For InBO3 (R-3c), the question is which biaxial strain in the (0001) plane gives a minimum optical phonon frequency of 145 cm⁻¹, with a tolerance of 1 cm⁻¹. The runs use PBEsol in VASP. Calculations are available only at -1.5, -1, -0.5 and 0 %.

At -1.5 %, the first calculation gives 141 cm⁻¹.

At the first setting, which lies at the edge of the range, the value was too low. The search continues on the only side left, with -0.5 %, and the result is 147 cm⁻¹.

Drawing a straight line through the last two results puts the target near -0.83 %. The run is made at -1 %, the nearest available setting, and gives 144 cm⁻¹.

The result is within the tolerance, and with that the search is complete after three runs.

The table below lists all of these runs in the order in which they were made.

| strain (%) | min. optical phonon at Γ (cm⁻¹) |
|---|---|
| -1.5 | 141 |
| -0.5 | 147 |
| -1 | 144 |